The question was which of 10 crystals of three elements reaches an effective electron mass of 0.24 mₑ within 0.02 mₑ, and we answered it by calculating one candidate at a time with PBE+SOC in SIESTA. Before the calculations, the structures were relaxed with a different method, PBE.

For each candidate the minimum direct gap is already known from earlier calculations:

```
candidate	structure	minimum direct gap (eV)
Al4Sb3As	P-43m	0.8
HgSO4	F-43m	2.0
KAlF4	I-4m2	6.4
AlGa3O6	Cm	2.4
Cd4SeS3	R3m	0.7
Be2Cd3S5	R3m	1.7
KScF4	I-4m2	6.0
Zn4SeS3	R3m	1.6
GaB3P4	P-43m	0.4
SiPbO3	cubic perovskite	3.0
```

Earlier results for crystals of three elements show that those with a larger minimum direct gap mostly have a larger effective electron mass, which guides the choice among these candidates. We started with SiPbO3, which gives 0.28 mₑ. The result exceeds the target, so the next choice was AlGa3O6, with its smaller minimum direct gap of 2.4 eV. It gives 0.26 mₑ. The result falls within the tolerance, so this is the crystal the search was looking for.